This part of the data set looks for a crystal among 10 crystals that contain tellurium whose band gap is 0.27 eV, to within 0.04 eV. Candidates are calculated one after the other with PBEsol in Quantum ESPRESSO 7.5.

Earlier calculations give the formation energy of each candidate, and these values are listed in the following table.

```
candidate            formation energy (eV/atom)
Cd5TeSe4 (I-4m2)                        -0.5108
BaPTe3 (P2_1/c)                         -0.6861
SrAg2Te2 (P-3m1)                        -0.6952
MgMn3Te4 (P-43m)                        -0.1095
Ag3AuHg4Te4I4 (Pm)                      -0.2050
Ag2Bi2TeSCl4 (Amm2)                     -0.5938
Cd3Te2Se (P-3m1)                        -0.3110
Zn4TeSe2S (Pmm2)                        -0.6120
ZrWTe2Se2 (P2/m)                        -0.5493
GaIn6Te6Se (R3m)                        -0.2942
```

Earlier results for crystals that contain tellurium show that those with a higher formation energy mostly have a smaller band gap, and this guided the choice of candidates. Calculating Zn4TeSe2S first yields a band gap of 0.90 eV. Since the value lies above the target, the search moves to a higher formation energy and takes Cd3Te2Se (-0.3110 eV/atom), which yields 0.00 eV. Being below the target, this calls for a lower formation energy. The next candidate is therefore Cd5TeSe4 (I-4m2), whose formation energy of -0.5108 eV/atom leads to 0.34 eV. The search therefore closed without finding a suitable crystal. Both the rule that guided it and the values obtained so far suggest a formation energy between -0.5108 eV/atom and -0.3110 eV/atom, yet none of the candidates still untried lies within those bounds. The value for Cd5TeSe4 (I-4m2), 0.34 eV, was the closest one reached.